Dependence of the minimum direct gap of ZnTe (zinc blende) on strain along [111] under uniaxial stress

The target is a minimum direct gap of 1.127 eV for ZnTe (zinc blende), within 0.009 eV. The corresponding strain along [111] under uniaxial stress is located by a sequence of PBE+D3 calculations in VASP. Only the settings 0, +1, +2 and +3 % are accessible to the calculations.

The first run, at 0 %, gives 1.242 eV. The search began at an extreme of the available settings. The value obtained there was too high, which leaves only settings on one side. Of these, +2 % is taken next and gives 1.128 eV. This value meets the target of 1.127 eV within the tolerance, and no further run is needed.